### Matching a set band gap within crystals of space group Pa-3

The search covers 10 crystals of space group Pa-3 and seeks a band gap of 2.30 eV, within 0.20 eV, using r2SCAN in the unnamed plane-wave code for one candidate after another.

The table below gives the known mean atomic mass for all candidates.

```
candidate	mean atomic mass (u)
ZnS2	43.17
CdO2	48.14
OsTe2	148.48
ZnO2	32.46
HfO2	70.16
MgO2	18.77
ZnSe2	74.44
MgF2	20.77
PtSb2	146.20
SiI4	107.14
```

The search relies on a trend from earlier results for crystals of space group Pa-3: where the mean atomic mass is higher, the band gap is mostly smaller.

The first candidate is OsTe2. Its band gap is 0.01 eV.

Too low. A candidate with a lower mean atomic mass follows, namely SiI4 at 107.14 u, and yields 3.23 eV.

The result exceeds the target. The search moves to a higher mean atomic mass and takes PtSb2 (146.20 u), which gives 0.02 eV.

After three runs, the search stops with no crystal found. The results and the guiding rule give the wanted crystal a mean atomic mass between 107.14 u and 146.20 u, yet none of the untried candidates lies there. SiI4 comes closest, with 3.23 eV.